**Screening of crystals of space group P-3m1 by volume per atom**

The aim is to identify which of 11 crystals of space group P-3m1 has a volume per atom of 8.92 Å³ within 0.40 Å³. Candidates are calculated one after another with LDA in VASP 6.6.1. Known values of the mean atomic mass for the candidates are collected in the table below.

```
candidate    mean atomic mass (u)
Zr2HfN3                     67.16
Ti2NbVCr2N6                 35.63
TaCrWC                     107.20
Mg5ZnO6                     23.57
Ge2SnTe2Se                  99.69
Sc2VN3                      30.48
ZnHgPt2Si4                  96.06
NiPt2Si6                    68.60
Ta2NbC3                     81.81
LiTiSe2                     53.19
CuAuSn2                    124.48
```

For crystals of space group P-3m1, it is known from earlier results that a higher mean atomic mass is mostly accompanied by a larger volume per atom. This trend is used to select the next candidate. The first candidate is NiPt2Si6, for which a volume per atom of 14.88 Å³ is obtained. The last result exceeds the target. A candidate with a lower mean atomic mass is therefore calculated: Ti2NbVCr2N6 (35.63 u), which yields 8.93 Å³. The target is thereby met within the tolerance, and this crystal is taken as the one looked for.